For Ba4CaO5 (I4/mmm), we look for the biaxial strain in the (100) plane that brings the density to 5.39 g/cm³, allowing a tolerance of 0.01 g/cm³. Each run is a calculation with PBE in VASP. The calculations are limited to a fixed set of settings, namely -1.6, -0.8, 0, +0.8 and +1.6 %, and no values in between are available.

A first run at 0 % yields 5.34 g/cm³. The value so far is too low. Since stretching a crystal usually lowers its density, the next setting should lie on the side this indicates, and so we take -1.6 %, which gives 5.45 g/cm³. From a linear estimate based on the last two runs, the target should lie near -0.73 %. The run at -0.8 %, as close as the settings allow, gives 5.39 g/cm³. That lies within the tolerance of the target, so the search ends here.